This search looks for the biaxial strain in the (001) plane that gives PbF2 (fluorite) an in-plane stress of 1.3 GPa, within 0.3 GPa. All runs use PBE in Quantum ESPRESSO. The choice is limited to -2.4, -1.2, +1.2 and +2.4 %. Runs at other settings are not possible.

At -2.4 %, the first calculation gives -2.6 GPa. The result is too low. From physics, more stretching needs more tensile stress. That points to -1.2 % as the next setting. -1.2 % gives -1.3 GPa.

By a straight line through the last two results, the target lies near +1.2 %. +1.2 % is the closest setting available. It yields 1.3 GPa. The value is within the tolerance. The target was 1.3 GPa. Runs made: three runs.